We wish to know the biaxial strain in the (110) plane at which the mean nearest-neighbour distance of RbTiCuN2 (P-4m2) comes to 2.193 Å, give or take 0.002 Å. Calculations with PET-OMat-S+D3(BJ), carried out in UPET, will settle the question. We are restricted to the settings -1.6, -0.8, 0, +0.8 and +1.6 %, since runs are possible at these and at no others.

At +0.8 % the calculation gives 2.203 Å. It is known that stretching a crystal usually moves its atoms apart. With the present result too high, that points us towards 0 %, and the calculation there gives 2.194 Å. The target is reached at 0 %, where the value is 2.194 Å, after two runs.